We have 9 crystals of space group F-43m that contain tin and want the one whose lattice parameter a is 6.3432 Å, give or take 0.0700 Å. Each candidate is calculated separately with PBEsol in ABINIT.

The mean atomic mass of each candidate, known in advance, is listed here.

| candidate | mean atomic mass (u) |
|---|---|
| BaNaNbSnO6 | 47 |
| LiMgPdSn | 64 |
| Mg4SiSnO8 | 27 |
| CuAgPdSn | 99 |
| LiMgRhSn | 63 |
| LiMgAgSn | 64 |
| MgAgAuSn | 112 |
| SnSiO4 | 35 |
| LiMgPtSn | 86 |

For crystals of space group F-43m that contain tin, previous results suggest that the mean atomic mass and the lattice parameter a tend to move in opposite directions. So a candidate with a higher mean atomic mass is likely to have a smaller lattice parameter a. Starting with LiMgPdSn, the result is 6.4318 Å. The result is above the target, so I moved to a crystal with a higher mean atomic mass, namely LiMgPtSn (86 u). That gives 6.4173 Å. Too high. A higher mean atomic mass should help, so CuAgPdSn is next, with a mean atomic mass of 99 u, and it gives 6.3361 Å. So this crystal is the one, found after three runs.